Identification of a crystal with a specified minimum direct gap among crystals of four elements

The task was to find which of 10 crystals of four elements has a minimum direct gap of 0.25 eV, within 0.05 eV. The minimum direct gap was calculated for one candidate at a time with r2SCAN+D3(BJ) in the unnamed code. Previously calculated volumes per atom of the candidates are listed below.

| candidate | structure | volume per atom (Å³) |
|---|---|---|
| Hf4TiSe8S2 | P3m1 | 23.98 |
| AlPSe2S2 | C2 | 23.95 |
| WMo3Se6S2 | Cm | 19.88 |
| TiSn3SeS7 | Cm | 22.70 |
| ZnCdSeS | R3m | 23.56 |
| Zn2GeSnAs4 | I-4 | 23.52 |
| HfTiSe2S2 | P2/m | 22.15 |
| GaHgSeS | P-6m2 | 26.62 |
| Sb4Te3Se2S | Cm | 29.45 |
| H3C4S3N | P2_1/c | 13.40 |

Earlier results for crystals of four elements showed that those with a larger volume per atom mostly had a smaller minimum direct gap. This trend was used to choose the next candidate.

The initial candidate, HfTiSe2S2, yielded a minimum direct gap of 0.39 eV. Too high. The next candidate, Zn2GeSnAs4, had a larger volume per atom (23.52 Å³) and gave 0.57 eV. With Zn2GeSnAs4, the value moved away from the target even though the volume per atom suggested otherwise. The search continued with this in mind. With the result too high, the search moved to a larger volume per atom: GaHgSeS (26.62 Å³), which gave 0.21 eV. The result met the target of 0.25 eV within the tolerance, so this was the crystal being sought.